**Search over biaxial strain in the (001) plane for a target density of ZrAlCN (P4/mmm)**

For ZrAlCN (P4/mmm), the biaxial strain in the (001) plane is sought at which the density equals 5.26 g/cm³ to within 0.01 g/cm³. The runs were made in CP2K 2026.2 with PBE. The choice of setting is confined to -1.5, -0.75, 0, +0.75 and +1.5 %, as runs cannot be performed anywhere else.

A first run was made at +0.75 %, giving 5.21 g/cm³. With the value so far being too low, the search is moved towards −0.75 %, because stretching a crystal usually lowers its density. This run gives 5.31 g/cm³. A linear estimate from the last two runs places the target near 0.00 %. The closest available setting is 0 %, where 5.26 g/cm³ was obtained. The tolerance is met, so the search is ended here.